Target: a volume per atom of 12.16 Å³ for MnNi (CsCl type), within 0.05 Å³. Variable: pressure. Method: r2SCAN in VASP. The available settings are limited to 0, 4, 8 and 16 GPa.

The first run, at 0 GPa, gives 12.45 Å³. The result so far is too high, and pressure lowers the volume per atom. This points to 8 GPa, which gives 11.86 Å³. The last two runs, joined by a straight line, put the target near 3.9 GPa. The run at 4 GPa, the closest setting available, gives 12.14 Å³. This is within tolerance. The search ends.

The following table lists each of the runs above in the order in which they were carried out.

| pressure (GPa) | volume per atom (Å³) |
|---|---|
| 0 | 12.45 |
| 8 | 11.86 |
| 4 | 12.14 |